At which strain along [100] under uniaxial stress does the density of PdPtSiGe (Pm) come to 10.898 g/cm³, to within 0.005 g/cm³? Calculations with PBEsol in VASP are used to answer this. Calculations are available only at the following settings: -3, -2, -1 and 0 %.

The search begins at 0 %, where the result is 10.867 g/cm³.

So far the result is too low. It is known that stretching a crystal usually lowers its density. The search therefore moves to -1 %, which yields 10.899 g/cm³.

This lies within the tolerance around the target of 10.898 g/cm³, and the search ends after two runs.

By interpolation between the results, the setting for exactly 10.898 g/cm³ is estimated at about -0.97 %.